## The ionisation energy of films with (100) faces and a search for a chosen value

The task is to pick, from 10 films with (100) faces, one with an ionisation energy of 5.71 eV, allowing 0.20 eV either way. The ionisation energy of each candidate is calculated with HSE06 in VASP 6.6.1, one at a time. The structures themselves come from an earlier relaxation with PBE, not from the method used for the properties.

We begin with what earlier calculations tell us: the band gap of every candidate, shown in the table below.

```
candidate       crystal structure                   film  band gap (eV)
Al2AsP(100)                 P-4m2                 17.9 Å          1.729
VAlO4(100)                  I-4m2                  7.4 Å          2.734
HfTiO4(100)                 I-4m2                  7.8 Å          4.589
Pb6SeS5(100)                 C2/m                  6.4 Å          0.562
Zn3Te2S(100)                I-4m2                  6.3 Å          2.300
CdSO4(100)                 Pmn2_1                  6.6 Å          4.700
ZrHfTi2O8(100)              I-4m2                 10.2 Å          4.539
Al2InAs2P(100)               Imm2                  6.1 Å          1.049
YScN2(100)                      –  8 Å, Y at the surface          0.777
Pb3SeS2(100)                 C2/m                 19.3 Å          1.007
```

Our choice was guided by earlier results for films with (100) faces, which show that those with a larger band gap mostly also have a higher ionisation energy.

First we calculate Pb3SeS2(100), which gives 4.86 eV.

The result is below the target. Following the rule of thumb, we turn to a larger band gap and try Al2AsP(100) (1.729 eV), which gives 5.93 eV.

This is too high, so we next take a crystal with a smaller band gap: Al2InAs2P(100), whose band gap is 1.049 eV. It gives 5.73 eV.

This crystal is therefore the one we set out to find, with 5.71 eV as the target, and no further candidates needed checking.